## Al3Cu2 (P-3m1): finding the biaxial strain in the (10-10) plane that gives the wanted volume per atom

We want the biaxial strain in the (10-10) plane that brings the volume per atom of Al3Cu2 (P-3m1) to 14.673 Å³, give or take 0.020 Å³. Calculations with PET-OMat-S, run in UPET 0.3.1, are used to find it. We can run at -1.6, -0.8, 0, +0.8 and +1.6 % and at no other settings.

At 0 % the calculation returns 14.879 Å³. Current result too high. Physically, stretching a crystal usually gives it more volume. That points towards −1.6 %, which returns 14.685 Å³. That is within the tolerance of the target, so the search stops here after two runs.